At which biaxial strain in its plane does GeTe (single layer) reach a band gap of 1.24 eV, to within 0.05 eV? This is settled by HSE06@PBE calculations run in GPAW. No relaxation was part of these runs. The structures had already been relaxed with PBEsol. Available settings for the runs: -3, -1.5, 0, +1.5 and +3 %, and no others.

A first run is made at 0 % and gives 0.86 eV.

Below target so far. To find out which way to go, the next run is at +3 % and gives 1.22 eV.

That is within tolerance, so the search stops here.